# Search for the biaxial strain in the (100) plane that sets the band gap of AlIn3Sb2As2 (C2)

Using HSE06 in PySCF, runs at several settings of the biaxial strain in the (100) plane are made until the band gap of AlIn3Sb2As2 (C2) lies within 0.010 eV of 0.435 eV. All calculations start from structures relaxed with r2SCAN. Calculations are available only at -1.6, -0.8, 0, +0.8 and +1.6 %.

We start at 0 %, which gives 0.586 eV.

This lies above the target, and the direction is not yet known. The second run, at −0.8 %, gives 0.637 eV.

A straight line through the last two runs reaches the target at about +2.37 %. The nearest available setting is +1.6 %, which gives 0.430 eV.

With this result inside the tolerance, the search is complete after three runs.